Calculations with PBEsol in Quantum ESPRESSO are used to find at which pressure the band gap of BaSnO3 (R-3) comes to 2.932 eV, within 0.020 eV. Only the settings 0, 5, 10, 15 and 20 GPa can be used.

The first run, at 0 GPa, gives 2.775 eV.

The first run used a setting at one end of the range. Its result was too low. Only settings on one side remain, so the next run uses 5 GPa. It gives 2.934 eV. The result meets the target of 2.932 eV within the tolerance. The search ends after two runs.